Which of 12 crystals that contain lithium has a maximum zone-centre phonon frequency without LO shift of 316 cm⁻¹, within 30 cm⁻¹? The maximum zone-centre phonon frequency without LO shift is calculated with SevenNet-l3i5 in SevenNet, one candidate at a time.

The table lists the known mean atomic mass of every candidate.

| candidate | structure | mean atomic mass (u) |
|---|---|---|
| LiAlNi4Se8 | F-43m | 64.3 |
| LiDy4MnCd2 | R-3m | 117.1 |
| Li2InSn | Heusler | 61.9 |
| LiTa3O8 | Pmmn | 56.5 |
| Li3InSe2 | Cmme | 48.9 |
| LiAlS2 | P3m1 | 24.5 |
| LiSbSeO | R3m | 55.9 |
| LiLaTa2O6 | P4/mmm | 60.4 |
| Li2BiSbTe4 | Pmma | 106.9 |
| CsLiCrO4 | F-43m | 36.5 |
| LiAl2AgO4 | P-6m2 | 29.1 |
| Cs2LiAlH6 | Fm-3m | 30.6 |

Earlier results for crystals that contain lithium show that those with a higher mean atomic mass mostly have a lower maximum zone-centre phonon frequency without LO shift. This guides the choice among the candidates.

For the first candidate, Cs2LiAlH6, the maximum zone-centre phonon frequency without LO shift comes out as 1300 cm⁻¹. The value is too high. With a higher mean atomic mass of 106.9 u, Li2BiSbTe4 is next and gives 206 cm⁻¹. Too low, so the search moves to a lower mean atomic mass. The choice is LiAlNi4Se8, with 64.3 u, which gives 337 cm⁻¹. The result lies within the tolerance, so this crystal is the one sought. The search took three runs.